Screening crystals that contain oxygen by shear modulus

Using MACE 0.3.16 with MACE-MPA-0, the shear modulus is calculated for one candidate at a time, to find which of 13 crystals that contain oxygen has a value of 72.62 GPa, within 2.00 GPa.

The following table shows the formation energy of the candidates, which is known from earlier calculations.

```
candidate	formation energy (eV/atom)
MgHfO3 (Cmce)	-3.286
Ba2SrPb3O9 (Pm)	-1.814
Zr2TeSO2 (P2_1)	-2.271
BeSO4 (I-4)	-2.015
Zn3CuO4 (Pm)	-1.285
KBaNbPbO6 (F-43m)	-2.226
Sr2TiGeO6 (Fm-3m)	-2.859
In2Cd2O5 (P6_3/mmc)	-1.432
K3AuO (Pm-3m)	-0.805
Ru3PbO8 (C2/m)	-1.101
Ba2ZrNbO6 (Fm-3m)	-3.132
ScAl5Ag6O12 (P-31m)	-2.129
ZrTi2Pb3O9 (P4mm)	-2.501
```

Among crystals that contain oxygen, the shear modulus has mostly been found to decrease as the formation energy becomes higher in earlier results, so this helped decide which candidate to try next.

The first calculation is for BeSO4 and gives 31.97 GPa.

The result lies below the target, so MgHfO3 is tried next, as its formation energy is lower (-3.286 eV/atom). It gives 71.00 GPa.

The result is within the tolerance, which means this crystal is the answer, found after two runs.